This search looks for the biaxial strain in the (110) plane that brings the volume per atom of Y2O3 (P-42_1c) to 17.714 Å³, with a tolerance of 0.030 Å³, using PBEsol calculations run in VASP. The calculations are restricted to the following settings: 0, +0.8, +1.6 and +2.4 %.

We begin at +1.6 %, which yields 17.889 Å³. Because stretching a crystal usually gives it more volume, a result that is too high tells us which side of the range to try next. We therefore choose 0 % and obtain 17.540 Å³. Drawing a straight line through the two most recent points gives roughly +0.80 % for the target. The closest setting we can use is +0.8 %, and it yields 17.719 Å³. The result is close enough to the target of 17.714 Å³, and the search stops after three runs.